Finding the biaxial strain in the (100) plane at which InAgCl4 (C2/m) reaches a target minimum direct gap

We look for the biaxial strain in the (100) plane at which InAgCl4 (C2/m) has a minimum direct gap of 2.79 eV. A difference of 0.01 eV is allowed. The runs use HSE06 in PySCF 2.15.1. The crystal structures were relaxed beforehand with PBE+D3(BJ). Only a fixed set of settings can be used. These are -1.5, -0.75, 0, +0.75 and +1.5 %.

Our first calculation is at 0 %. It yields 2.76 eV. We are below the target. To find the direction, we also run at -0.75 %. This gives 2.79 eV. It is within the tolerance. So two runs were enough to reach the target.